### Screening crystals that contain palladium for a chosen maximum zone-centre phonon frequency without LO shift

I looked among 12 crystals that contain palladium for a maximum zone-centre phonon frequency without LO shift of 365 cm⁻¹, within 7 cm⁻¹. The maximum zone-centre phonon frequency without LO shift was calculated for one candidate after another, with MACE-MPA-0 in MACE 0.3.16. For each candidate, the mean nearest-neighbour distance is already known from earlier calculations. I collect these values in the following table.

| candidate | structure | mean nearest-neighbour distance (Å) |
|---|---|---|
| NiPdSi | half-Heusler | 2.43 |
| Co4NiPdGe2O8 | C2/m | 1.97 |
| FeNi2Pd | R3m | 2.54 |
| PdPt3 | R-3m | 2.80 |
| Au2PdSn | P-6m2 | 2.79 |
| Fe2Pd3Pt3 | P4mm | 2.75 |
| Zr3Al3Cu2Pd | P-62m | 2.64 |
| Co2NiPd | P-6m2 | 2.52 |
| Co4PdSi10 | I4/mmm | 2.33 |
| V6PdSi | Pm-3 | 2.40 |
| Ni5Pd3 | P2/m | 2.56 |
| MnNi4Pd2Pt | Pmmm | 2.61 |

For crystals that contain palladium, earlier results indicate that a larger mean nearest-neighbour distance mostly goes with a smaller value of maximum zone-centre phonon frequency without LO shift, and I chose the candidates with this in mind.

A first run for Au2PdSn gives 151 cm⁻¹. Since the result is too low, the next candidate has a smaller mean nearest-neighbour distance. I chose NiPdSi (2.43 Å), which gives 251 cm⁻¹. The linear estimate from the last two results is a mean nearest-neighbour distance of about 2.02 Å. Among the remaining crystals, Co4NiPdGe2O8 with 1.97 Å is nearest, and its result is 690 cm⁻¹. A straight line through the last two results puts the target at a mean nearest-neighbour distance of about 2.31 Å. Of the remaining candidates, Co4PdSi10 comes closest (2.33 Å), and it gives 365 cm⁻¹. This crystal is the one I was looking for.